Which pressure brings the mean nearest-neighbour distance of AlNi2Cu4Pt (R-3m) to 2.4774 Å, give or take 0.0030 Å? The calculations below, done with EAM in LAMMPS, settle it. The available runs are at 0, 3, 6 and 12 GPa, and computing at any other setting was not possible.

The first run, at 0 GPa, gives 2.4946 Å. The value so far is too high. Since pressure usually brings the atoms closer together, the next setting to try is 6 GPa, which gave 2.4616 Å.

Drawing a straight line through the last two points puts the target near 3.1 GPa. At 3 GPa, the closest setting available, the result is 2.4769 Å. Close enough: the result is within tolerance, and three runs were needed in total.